The target is a bulk modulus of 176.0 GPa within 7.0 GPa. Candidates are 14 crystals that contain gallium, calculated successively with PET-OMAD-S in UPET. Earlier calculations give the formation energy of each candidate:

```
candidate	structure	formation energy (eV/atom)
GaN	NiAs type	-0.041
Al5GaN6	C2/m	-1.182
GaIn4BAs6	Cm	-0.052
GaInN2	P3m1	-0.240
AlGaInSb3	P3m1	-0.087
Ga4Sb3P	Pmm2	-0.162
Sc2AlGaN4	P3m1	-1.338
AlGa4P5	I-4m2	-0.434
Ga5AsP4	R3m	-0.379
Ga2In3Sb4As	R3m	-0.103
Al4GaIn2N7	Imm2	-0.883
Ga2In4Sb5P	P3m1	-0.082
GaInAg2Te4	Fmm2	-0.199
LuGaSn	Imma	-0.422
```

Among crystals that contain gallium, a higher formation energy has mostly gone with a lower bulk modulus in earlier results, and this guides the search.

Al5GaN6 is tried first, with a bulk modulus of 256.4 GPa.

Since the value lies above the target, we turn to Al4GaIn2N7, whose formation energy is higher at -0.883 eV/atom. It gives 172.0 GPa.

This crystal meets the target of 176.0 GPa, ending the search after two runs.